This record addresses the following question: at which pressure does the volume per atom of NaBiO3 (R-3) reach 13.895 Å³, within 0.050 Å³? The answer is determined by calculations with PBE in GPAW 26.7.0. Calculations are available only at the following settings: 0, 1.5, 3, 4.5 and 6 GPa.

At 0 GPa, the initial calculation yields 15.042 Å³. As pressure lowers the volume per atom, and the value obtained so far was too high, the search continued with 3 GPa. The result was 14.295 Å³. A linear estimate from the last two results places the target near 4.6 GPa. The closest setting, 4.5 GPa, gives 13.994 Å³. Moving further in the same direction, the next run is made at 6 GPa. It gives 13.726 Å³. The search ends without a match. Settings 4.5 GPa and 6 GPa are neighbours, and their results bracket 13.895 Å³, yet both fall outside the tolerance. Linear interpolation places the target at roughly 5.1 GPa. The nearest result is that of 4.5 GPa, namely 13.994 Å³.